The question is which pressure brings the lattice parameter a of Ga2PN (P-4m2) to 3.5144 Å, within 0.0070 Å. Calculations with PBE in VASP 6.6.1 answer it. Runs are possible only at 0, 2, 4 and 8 GPa.

First setting: 0 GPa. Result: 3.5675 Å. The value so far is too high. It is known that pressure usually shortens the lattice parameters. This points to 4 GPa. The run there gave 3.5278 Å. The last step went the right way, but not far enough. The next run goes further, to 8 GPa. It gives 3.4935 Å. No available setting hits 3.5144 Å within the tolerance. The target lies between the results for 4 GPa and 8 GPa. The closest is 4 GPa, with 3.5278 Å. Interpolating linearly between 4 GPa and 8 GPa gives about 5.6 GPa.